**Screening crystals of space group Cm that contain phosphorus for a chosen formation energy**

I look among 14 crystals of space group Cm that contain phosphorus for one with a formation energy of -0.42 eV/atom, to within 0.02 eV/atom. Each candidate is calculated in turn with PBEsol in ABINIT 10.8.3. For all candidates the mean atomic mass is known beforehand, as listed here:

```
candidate      mean atomic mass (u)
AlGaSbP                       62.36
Ga5SbAs2P4                    62.01
Al2GaP2N                      33.27
In4SbAs2P                     95.23
Al3AsP2                       36.30
In6PN5                        65.83
In3AsP2                       80.22
Ga4SbAs2P                     72.68
Al3SbAsP                      51.43
Ga6AsP5                       54.01
Al3Ga3Sb2As3P                 65.78
Al2GaSb2P                     66.36
AlGa2AsP2                     50.55
KPH2SeO3                      24.88
```

For crystals of space group Cm that contain phosphorus, earlier results suggest that the formation energy is mostly higher where the mean atomic mass is higher. I pick candidates on that basis.

I begin with In6PN5 and get 0.03 eV/atom.

That is above the target. I move to a lower mean atomic mass and take Al3AsP2 (36.30 u), which gives -0.52 eV/atom.

The result is too low. Next is AlGa2AsP2, with a mean atomic mass of 50.55 u, which is higher. It gives -0.42 eV/atom.

This is the crystal sought. Search finished after three runs.